Which share of Ta replaced by Nb gives TaNO (P2_1/c) a band gap of 1.836 eV, within 0.010 eV? Each run is a PBEsol calculation in VASP 6.6.1. Only the settings 0, 25, 75 and 100 % are open for runs.

Run 1 at 100 % yields 1.563 eV. With the first run at one end of the range and its value too low, there is only one direction left to search. 25 % comes next and yields 1.727 eV. Still short of the target. Going further, to 0 %, gives 1.835 eV. That lies close enough to the target of 1.836 eV, and the search stops here after three runs.